The formation energy of crystals that contain cobalt and the search for a wanted value

The target is a formation energy of 0.1777 eV/atom, with a tolerance of 0.0300 eV/atom, and the candidates are 12 crystals that contain cobalt. Their formation energy is calculated one by one with PBE in Quantum ESPRESSO.

For all candidates the mean atomic mass is available in advance, as shown below.

```
candidate,structure,mean atomic mass (u)
Co2Ru,CdI2 type,72.98
MnCoSb,half-Heusler,78.54
Co3Ni2Si10,C2/m,38.34
TaCo2W2,I4/mmm,133.30
CoNiSi2As2,R3m,53.94
TiCoCu2,Pmmm,58.47
LiFe3Co3Si4,R3m,42.15
MnCo9PtRu,P3m1,73.46
VCo4Mo,C2/m,63.77
ZrHfCo4Si4,C2/m,61.78
KCo2Hg9,P6/mmm,163.52
TiAl8Co4NiPt2,Imm2,59.27
```

Earlier results suggest a useful rule for crystals that contain cobalt: where the mean atomic mass is higher, the formation energy is mostly higher as well. The search followed this rule in choosing candidates.

The first candidate is CoNiSi2As2, and its formation energy comes out as -0.1366 eV/atom. As this is below the target, the next candidate is MnCoSb, whose mean atomic mass of 78.54 u is higher. Its calculation yields -0.0724 eV/atom. Since the result lies below the target, the next candidate should have a higher mean atomic mass. This is TaCo2W2, with 133.30 u, and its calculation gives 0.0876 eV/atom. This is too low, so a crystal with a higher mean atomic mass is tried next: KCo2Hg9, whose mean atomic mass is 163.52 u. It gives 0.1595 eV/atom. This value meets the target within the tolerance, so this crystal is the one being looked for.